Finding the pressure that gives WSe2 (P6_3/mmc) a chosen band gap

The question is which pressure brings the band gap of WSe2 (P6_3/mmc) to 0.985 eV, within 0.030 eV. Calculations with GFN1-xTB in tblite answer it. The set of possible settings is limited to 0, 1.5, 3 and 6 GPa.

Run one is at 0 GPa. It gives 1.351 eV. The first setting lay at the edge of the range. The resulting value was too high. The search could only continue in one direction. It continued with 1.5 GPa. The value there is 1.163 eV. The linear estimate from the last two runs is about 2.9 GPa. The closest setting on offer is 3 GPa. The result is 0.964 eV. This is close enough to 0.985 eV. The search is complete.

Run log, in order of execution:

```json
[
  {"pressure (GPa)": 0, "band gap (eV)": 1.351},
  {"pressure (GPa)": 1.5, "band gap (eV)": 1.163},
  {"pressure (GPa)": 3, "band gap (eV)": 0.964}
]
```